For CuI (zinc blende), which pressure gives a Poisson's ratio of 0.386, to within 0.001? Calculations with PET-OMAD-S, run in UPET 0.3.1, will tell us. The runs are restricted to 0, 0.5, 1 and 2 GPa, and no other settings can be used.

We start at 0 GPa, which gives 0.359. At the extreme setting the value is too low. With no setting further out to try, the search has to continue on the opposite side, and 0.5 GPa is the next candidate. Its result is 0.367. From a straight line through the two most recent points, the target lies near 1.69 GPa. At 2 GPa, the nearest available setting, the result is 0.387. This result is close enough to the target, so no further runs are needed.